### Band gap among crystals that contain lithium

We looked for a crystal among 14 crystals that contain lithium whose band gap is 2.8 eV, with a tolerance of 0.2 eV. Each candidate was calculated in turn with HSE06@PBE in GPAW 26.7.0. Before these calculations, the crystal structures had been relaxed with PBE.

The table below lists the mean atomic mass of each candidate, which we already know.

```
candidate             mean atomic mass (u)
LiPSe2 (C2/m)                           49
Ba2NaLiBi2 (P-62m)                     120
Li6Se2ICl (P4/mmm)                      36
LiZrHfBiO6 (I-4)                        58
Li4Cd2SiGeO8 (C2)                       30
Li2HfWO6 (R3)                           47
LiMgN (half-Heusler)                    15
LiAg3O2 (Ibam)                          60
NaLiICl (R3m)                           48
Li2MoSnO6 (R3)                          32
LiBiTe2 (R3m)                          118
NaLiTa2O6 (P4/mmm)                      49
Na2LiAg2F5 (Imm2)                       36
Li8SiGeO8 (Amm2)                        16
```

To pick candidates, we used a trend from earlier results for crystals that contain lithium. There, a higher mean atomic mass mostly comes with a smaller band gap.

For LiBiTe2, our first candidate, we get a band gap of 1.0 eV. Since this is too low, the next candidate should have a lower mean atomic mass. We chose LiAg3O2 (60 u) and got 1.7 eV. The result is too low. Na2LiAg2F5, with a mean atomic mass of 36 u, is a candidate with a lower mean atomic mass, and it gives 2.7 eV. This crystal fits the target of 2.8 eV, and the search ends after three runs.